The question: at which strain along [1-100] under uniaxial stress does the density of WS2 (P6_3/mmc) reach 7.88 g/cm³, within 0.01 g/cm³? Calculations with PBE+D3(BJ) in VASP 6.6.1 answer it. Runs are available only at -1.5, -0.75, 0, +0.75 and +1.5 %.

We begin at -1.5 %. The result is 7.96 g/cm³. At this point the value is too high. A known fact helps here: stretching a crystal usually lowers its density. It points the search toward 0 %. The value for 0 % is 7.88 g/cm³. This meets the target within the tolerance. The search took two runs.